Which of 11 crystals that contain germanium has a density of states near the Fermi level of 0.374 states/eV per atom, within 0.007 states/eV per atom? We calculate the density of states near the Fermi level with LDA in GPAW, one candidate at a time. For the geometry, we relied on structures that had already been relaxed with rVV10. The table below lists the mean atomic mass of each candidate, which is already known.

| candidate | structure | mean atomic mass (u) |
|---|---|---|
| Si3GeSnC3 | P3m1 | 39 |
| Si4GeC3 | P3m1 | 28 |
| SiGe3C2 | P3m1 | 45 |
| TaSi3Ge2C2 | P3m1 | 54 |
| NbSi4Ge2C3 | P3m1 | 39 |
| ScGaGe2Te5 | P3m1 | 100 |
| Si4Ge2PbC3 | P3m1 | 50 |
| TaSi4Ge2C3 | P3m1 | 47 |
| ZrSi3Ge2C2 | P3m1 | 43 |
| MgGeSe2 | P-6m2 | 64 |
| GaGe2SbTe5 | P3m1 | 108 |

For crystals that contain germanium, earlier results point to a simple trend: the mean atomic mass and the density of states near the Fermi level tend to rise together, so a higher mean atomic mass mostly means a higher density of states near the Fermi level. That trend guides our choice. Starting with SiGe3C2, we find a density of states near the Fermi level of 0.300 states/eV per atom. We are too low, which points to a crystal with a higher mean atomic mass. With 64 u, MgGeSe2 fits, and it gives 0.385 states/eV per atom. From a straight line through the previous two results, the target should sit at a mean atomic mass near 62 u. The best match left is TaSi3Ge2C2, whose mean atomic mass is 54 u, and it gives 0.371 states/eV per atom. This is the crystal we were looking for.